I looked for the pressure at which the density of WMoSeS3 (P3m1) hits 7.33 g/cm³ (tolerance 0.02 g/cm³), using GFN1-xTB in tblite. Runs are only available at 0, 1, 2 and 3 GPa.

A first run at 0 GPa gives 7.10 g/cm³. So far the result is too low. Because pressure raises the density, the setting moves to 2 GPa, which gives 7.34 g/cm³. Close enough to 7.33 g/cm³, so that ends the search after two runs. For exactly 7.33 g/cm³, interpolation gives about 1.92 GPa.